## Search over pressure for the band gap of ScAl2GaN4 (P-42m)

Calculations with PBE in GPAW determine the pressure at which the band gap of ScAl2GaN4 (P-42m) comes to 2.98 eV, within 0.02 eV. The available settings are limited to 0, 5, 10 and 15 GPa.

A first calculation at 0 GPa yields 2.80 eV. Run one, at the end of the available range, fell short of the target. This left settings on a single side only. The next choice was 10 GPa, with a result of 3.12 eV. By a straight line through the two latest values, the target lies at about 5.6 GPa. At 5 GPa, the nearest setting, the result is 2.97 eV. With 2.97 eV at 5 GPa, the target of 2.98 eV is met after three runs.

Below, each run appears in the order in which it was made.

| pressure (GPa) | band gap (eV) |
|---|---|
| 0 | 2.80 |
| 10 | 3.12 |
| 5 | 2.97 |